For GaIn3S6 (R3), the volume per atom depends on the biaxial strain in the (0001) plane. Using PBEsol in GPAW, we search for the biaxial strain in the (0001) plane that gives 20.6 Å³, within 0.1 Å³. Consider only -3, -1.5, 0, +1.5 and +3 %, since runs at any other setting are not possible here.

At +1.5 %, the calculation yields 21.2 Å³. The current result is too high. It is known that stretching a crystal usually gives it more volume. The search therefore moves to 0 %, which gives 20.9 Å³. A straight line through the last two runs reaches the target at about −1.5 %. The nearest available setting is −1.5 %, which gives 20.5 Å³. Since this agrees with the target 20.6 Å³ within the tolerance, the search stops here.